Elastic constant C44 screening of crystals of three elements against a target value

Which of 10 crystals of three elements has an elastic constant C44 of 27.98 GPa, within 4.00 GPa? To answer this, candidates are calculated one after another using r2SCAN in the unnamed code.

The volume per atom of each candidate is known from earlier calculations and is listed below.

| candidate | volume per atom (Å³) |
|---|---|
| GaInS2 (P4/mmm) | 20.2 |
| YIn2N3 (P-3m1) | 13.3 |
| Nb4C3N (Pm-3m) | 11.1 |
| AlNiRh (P3m1) | 12.7 |
| TiPdSi (half-Heusler) | 16.6 |
| Ta2NbGe3 (P-3m1) | 17.9 |
| Ga2CdO4 (I-4) | 14.3 |
| CdSnO3 (R3c) | 12.4 |
| ZnCd3Se4 (P-43m) | 27.2 |
| Hf2CO (P-3m1) | 12.2 |

Previous results show a tendency, within crystals of three elements, for a larger volume per atom to go with a lower elastic constant C44. This informs the order in which candidates are examined.

First to be calculated is Ta2NbGe3, with an elastic constant C44 of 124.80 GPa. Since the result is above the target, ZnCd3Se4 is chosen next for its larger volume per atom of 27.2 Å³. Its result is 25.61 GPa. With this the search is complete after two runs: this is the crystal required.